I wanted to know at which biaxial strain in the (10-10) plane the volume per atom of AlB4N5 (R3m) would come to 6.73 Å³, within 0.02 Å³. This was worked out with GFN1-xTB calculations in tblite 0.8.0. We were able to run the calculations at -2, -1, 0, +1 and +2 % and at no other settings.

I started at 0 %, which gave 6.93 Å³. At this point the value was too high. From physics, stretching a crystal usually gives it more volume. Following this, -2 % was run next and gave 6.72 Å³. This result was close enough to the target of 6.73 Å³, and the search was stopped after two runs. Interpolating between the runs, exactly 6.73 Å³ would have been reached at about -1.90 %.